# A survey of crystals that contain gallium for a chosen band gap

To find which of 15 crystals that contain gallium reaches a band gap of 0.99 eV within 0.06 eV, the candidates are calculated one after another with VASP at the TPSS level. All crystals were first relaxed at the PBEsol level, and these structures were then used throughout.

The table below gives the mean atomic mass of each candidate, which is known beforehand.

| candidate | structure | mean atomic mass (u) |
|---|---|---|
| Ga3In2As4P | I-4m2 | 76.95 |
| Al2Ga2InP5 | Pm | 46.31 |
| Sc2GaN3 | I4/mmm | 33.61 |
| Ga2InAs3 | P3m1 | 79.84 |
| Ga3In3Sb2As4 | P3m1 | 91.40 |
| Ga2S3 | R-3c | 47.13 |
| Ga3As2P | P3m1 | 65.00 |
| AlGa2In2P5 | Imm2 | 55.09 |
| Ga4In4Sb5As3 | Pmm2 | 98.23 |
| Ga3In2As5 | C2 | 81.34 |
| GaIn4SbAs4 | I-4m2 | 95.05 |
| YScGaAu | F-43m | 100.14 |
| GaAlN2 | P3m1 | 31.18 |
| Ga3In3Sb2N4 | P3m1 | 71.10 |
| Ga3In3Sb2P4 | P3m1 | 76.75 |

Earlier results for crystals that contain gallium show that those with a higher mean atomic mass mostly have a smaller band gap, and this trend guided the choice of candidates.

1. Calculated first, GaAlN2 has a band gap of 2.69 eV.
2. Too high a result leads next to Ga3In2As5, whose mean atomic mass of 81.34 u is higher, and the calculation gives 0.24 eV.
3. A straight line through the last two points indicates a mean atomic mass of about 65.98 u, and Ga3As2P, whose mean atomic mass of 65.00 u is the nearest among the rest, returns 0.99 eV.

This crystal is therefore the one that was sought, and the search ended there.